This search determined the biaxial strain in the (010) plane at which the strain normal to the plane of SnO2 (C222_1) equalled −0.64 % within 0.10 %, using PET-OMat-S in UPET 0.3.1. At no setting other than -1.5, -0.75, +0.75 and +1.5 % was a run possible.

Starting at −0.75 %, the calculation returned 0.68 %.

The result up to this point was too high. Because a crystal that is stretched in a plane usually gets thinner across it, the setting was changed to +0.75 %. This gave −0.67 %. This lay within the tolerance, and no further settings were tried.